## Search among crystals that contain tellurium for a set density

This entry records a search among 11 crystals that contain tellurium for one with a density of 5.557 g/cm³, within 0.080 g/cm³. Candidates are calculated one after another with PET-OMat-S, using UPET. Each candidate's mean atomic mass is available beforehand and is given in the table.

| candidate | structure | mean atomic mass (u) |
|---|---|---|
| HgCdTe2 | P3m1 | 142.1 |
| Ga3SbTe5Se | Cm | 104.8 |
| Zn7CdTe2S6 | P3m1 | 63.6 |
| AlAuTe2 | R3m | 119.8 |
| Mg2Zn2HgTe5 | R3m | 101.8 |
| Sc2Ge3Te3Se3 | C2/m | 84.3 |
| GeSn2Te2Se | P2_1/m | 107.4 |
| Mn2Cd2Te3Se | P3m1 | 99.6 |
| Mg2ZnTe2S | P3m1 | 66.9 |
| Hf2AlAsTe2 | P-4m2 | 119.0 |
| ScTe | NiAs type | 86.3 |

The choice is guided by earlier results for crystals that contain tellurium: in these, the density is mostly higher where the mean atomic mass is higher. Starting with AlAuTe2, the result is 6.277 g/cm³. This is too high, so a crystal with a lower mean atomic mass is tried next: Ga3SbTe5Se, whose mean atomic mass is 104.8 u. It gives 5.511 g/cm³. At 5.511 g/cm³, Ga3SbTe5Se falls within the tolerance, and the search ends after two runs.